At which uniaxial strain along z does the energy above the undeformed crystal of AlN (wurtzite) reach 3.6 meV/atom, within 0.5 meV/atom? Calculations with PBEsol in the unnamed plane-wave code answer this. We can compute the crystal only at -3, -2.4, -1.8, -1.2 and -0.6 %.

A first calculation at -2.4 % yields 6.6 meV/atom.

So far the result is too high, and physics points the way: the energy rises as the crystal is deformed further. The search therefore tries -1.2 % and obtains 1.7 meV/atom.

The target lies between the results at -2.4 % and -1.2 %, so we try -1.8 % in between. It gives 3.7 meV/atom.

The value falls inside the tolerance around the target, which ends the search after three runs.